The search concerned GeSnSe2 (single layer): at which share of Sn replaced by Pb would its lattice parameter a be 4.1034 Å, within 0.0020 Å? It was carried out with SevenNet-l3i5 in SevenNet. Only the settings 0, 33.3, 66.7 and 100 % were open to calculation.

At 100 %, the first calculation yielded 4.1370 Å.

The first run used the extreme setting at one end of the available range, and its value was already too high. Only settings on one side of it could therefore bring the value down, and the next run used 66.7 %, which gave 4.1159 Å.

A linear estimate from the last two runs placed the target near 47 %. The run was made at the nearest available setting, 33.3 %, and gave 4.1039 Å.

This result met the target of 4.1034 Å within the tolerance, which ended the search after three runs.